The question here is which biaxial strain in the (001) plane brings the band gap of Cd4SeS3 (Cm) to 0.854 eV within 0.005 eV, and we address it with PBE in VASP. Only the settings -4.5, -3, -1.5 and 0 % were available for the calculations, and any answer must be drawn from them.

Starting at 0 %, the calculation returns 0.870 eV. With the first run at a limit of the range and its value too high, the search could move in one direction only. It turned next to -1.5 %, and the result was 0.852 eV.

This meets the target of 0.854 eV within the tolerance, and the search stops. Interpolated between the calculated settings, the point giving exactly 0.854 eV lies at about -1.33 %.